Which of 9 crystals of three elements has an effective electron mass of 0.767 mₑ, within 0.020 mₑ? We calculate the effective electron mass for one candidate at a time, using LDA in the unnamed plane-wave code.

Before we begin, it helps to see what is known. Earlier calculations give the following minimum direct gaps for the candidates.

\begin{tabular}{lrr}
\hline
candidate & structure & minimum direct gap (eV) \\
\hline
Zr3HfO8 & P4/mmm & 3.374 \\
LuTaO4 & Pc & 3.585 \\
ZnBe5O6 & Cm & 4.594 \\
Ga2AsP & R3m & 1.027 \\
InBN2 & P3m1 & 0.423 \\
PbZrO3 & cubic perovskite & 2.361 \\
Zr3SiO8 & P4/mmm & 0.795 \\
Zn6SnO8 & Fm-3m & 1.222 \\
YAl2N3 & P-3m1 & 1.240 \\
\hline
\end{tabular}

Earlier results for crystals of three elements show that those with a larger minimum direct gap mostly have a larger effective electron mass. We use this to guide the choice. First in line is Zr3SiO8. The calculated effective electron mass is 0.319 mₑ. The value is below the target. We therefore choose PbZrO3, which has a larger minimum direct gap of 2.361 eV, and obtain 0.264 mₑ. The rule of thumb fails for PbZrO3. Its result lies further from the target, so the minimum direct gap does not tell the whole story. We go on. We are below the target, so the next crystal should have a larger minimum direct gap. LuTaO4 fits, with 3.585 eV, and gives 1.609 mₑ. Too high. To bring the value down, we move to a smaller minimum direct gap. The next candidate is Zr3HfO8 with 3.374 eV, and it gives 0.765 mₑ. That is close enough to 0.767 mₑ, and the search ends with this crystal.